Which of these 9 crystals that contain indium reaches a maximum zone-centre phonon frequency without LO shift of 184.9 cm⁻¹, within 10.0 cm⁻¹? We find out by running PBE in VASP on one candidate after another. The mean atomic mass is already known for every candidate, as listed below.

| candidate | structure | mean atomic mass (u) |
|---|---|---|
| AgInTe2 | P-4m2 | 119.47 |
| Al2In2Sb3As | R3m | 90.48 |
| InAgS2 | R-3m | 71.70 |
| AlGaInAs3 | Cm | 72.72 |
| LiInTe2 | I4/mcm | 94.24 |
| Ga2InN3 | Immm | 49.38 |
| LuGaIn2O6 | P-6m2 | 57.03 |
| Ca3In2 | P4/mbm | 69.97 |
| Al2Ga3InP3N3 | P31m | 42.74 |

Earlier results for crystals that contain indium show that those with a higher mean atomic mass mostly have a lower maximum zone-centre phonon frequency without LO shift. We use this to guide the choice.

Starting with Al2In2Sb3As, we get 336.5 cm⁻¹.

Too high, so we move to a higher mean atomic mass and try AgInTe2 (119.47 u), which gives 162.9 cm⁻¹.

That is too low, so next we take a crystal with a lower mean atomic mass: LiInTe2, whose mean atomic mass is 94.24 u. It gives 184.3 cm⁻¹.

That matches 184.9 cm⁻¹ within the tolerance, so this crystal is our answer.